At what share of S replaced by Te does the density of Zn4CdSe2S3 (R3m) come to 5.0 g/cm³, within 0.1 g/cm³? To answer this, we carried out LDA calculations with GPAW. The setting can take only the values 0, 16.7, 50, 83.3 and 100 %, and no other values were available for the calculations.

A first run at 16.7 % gives 5.2 g/cm³.

This lies above the target. To learn in which direction the value changes, a second run was made at 83.3 %, giving 5.8 g/cm³.

The last step went in the wrong direction, so the next run is on the other side, at 0 %. It gives 5.0 g/cm³.

With this, the target of 5.0 g/cm³ is met within the tolerance, and the search is finished after three runs.